### Search for the biaxial strain in the plane normal to [001] that yields a specified energy above the undeformed crystal in GaSb (zinc blende)

The biaxial strain in the plane normal to [001] at which the energy above the undeformed crystal of GaSb (zinc blende) reaches 9.7 meV/atom, within 0.7 meV/atom, is determined from calculations with r2SCAN in the unnamed code. The set of settings for which runs are possible is limited to +0.5, +1, +1.5, +2.5 and +3 %.

At +1.5 %, a value of 3.5 meV/atom is obtained.

Because the energy rises as the crystal is deformed further, and the current value is too low, the search was moved to +2.5 %. There, 9.6 meV/atom was obtained. The result therefore agrees with the target of 9.7 meV/atom within the tolerance, so no further runs were made. In total, two runs were required.